For ZrTi3Si4 (Pm), find the biaxial strain in the (100) plane that gives an in-plane stress of -7.747 GPa, within 0.700 GPa. Method PBE, program unnamed. Choice of setting is restricted to -2.4, -1.2, +1.2 and +2.4 %.

The first setting, +1.2 %, gives 3.464 GPa.

So far the value is too high. It is known that more stretching needs more tensile stress, so the next run uses -2.4 % and gives -8.180 GPa.

The target of -7.747 GPa is met within tolerance, so the search stops here.